In this example we ask which of 10 crystals that contain vanadium has a Sommerfeld coefficient of 1.24 mJ/(K²·mol of atoms), within 0.04 mJ/(K²·mol of atoms). The Sommerfeld coefficient is calculated for one candidate at a time, using PBEsol+DMFT in w2dynamics. All structures had been relaxed beforehand, using r2SCAN. The calculations assume a paramagnet at 600 K.

The following table gives the maximum instantaneous d-shell moment for every candidate. These values were obtained in earlier calculations.

| candidate | structure | max. instantaneous moment of a d shell (μB) |
|---|---|---|
| V3MoN4 | P-6m2 | 1.672 |
| VMo2 | I4/mmm | 1.814 |
| VPt8 | I4/mmm | 1.875 |
| V3CN2 | Amm2 | 1.691 |
| TiVAs | P4/nmm | 1.954 |
| V3Rh12Sb | Im-3m | 1.857 |
| TiVCN | R3m | 1.756 |
| VB2 | P6/mmm | 1.762 |
| VWB4 | Pmmm | 1.813 |
| TiVGe | P4/nmm | 1.848 |

Within crystals that contain vanadium, earlier results show that the Sommerfeld coefficient is mostly larger when the maximum instantaneous d-shell moment is larger. This observation guides the choice that follows.

Our starting candidate is V3Rh12Sb, whose Sommerfeld coefficient is found to be 1.80 mJ/(K²·mol of atoms). The result exceeds the target. Following the rule of thumb, we move to a smaller maximum instantaneous d-shell moment and calculate VB2, whose maximum instantaneous d-shell moment is 1.762 μB. The result is 1.18 mJ/(K²·mol of atoms). This is too low, so we next choose a crystal with a larger maximum instantaneous d-shell moment: VWB4, whose maximum instantaneous d-shell moment is 1.813 μB. It gives 1.28 mJ/(K²·mol of atoms). This crystal therefore meets the target of 1.24 mJ/(K²·mol of atoms), and the search is complete. It took three runs.